Calculations with PBE+D3(BJ) in the unnamed plane-wave code were used to find the share of Ga replaced by Al at which Ga3Tl3TeSe5 (Cm) has a density of 6.22 g/cm³, within 0.04 g/cm³. Only 0, 33.3, 66.7 and 100 % are available as settings for these runs.

The search was started at 33.3 %, where 6.35 g/cm³ was obtained. Too high a value was obtained, and one run does not show which way to go. A second run at 66.7 % gave 6.14 g/cm³. The search ended without a suitable setting. The results for 33.3 % and 66.7 %, which are neighbours among the available settings, enclose the target of 6.22 g/cm³, yet both lie outside the tolerance. 66.7 % comes closest, at 6.14 g/cm³, and linear interpolation between the two gives about 54 % for the target.